One of 8 crystals of two elements is to be identified whose Young's modulus comes to 459 GPa, within 4 GPa. The candidates are calculated in turn with N12 in VASP 6.6.1.

Values of the volume per atom are available for every candidate from prior calculations. They are given in the table.

| candidate | structure | volume per atom (Å³) |
|---|---|---|
| SrO | zinc blende | 21.3 |
| SrO | P6_3/mmc | 19.9 |
| BaO | rock salt | 20.8 |
| K2O | rutile | 25.6 |
| PbO | rock salt | 17.5 |
| BeO | rock salt | 5.8 |
| CaS2 | Immm | 22.6 |
| SrO | rock salt | 16.8 |

The selection relies on a trend found earlier for crystals of two elements: a larger volume per atom mostly accompanies a lower Young's modulus.

For BaO, the first candidate, the calculation gives 96 GPa. Being below the target, the result points to a crystal with a smaller volume per atom. For BeO, with 5.8 Å³, the calculation gives 457 GPa. This is the crystal that was looked for, and the search stops here.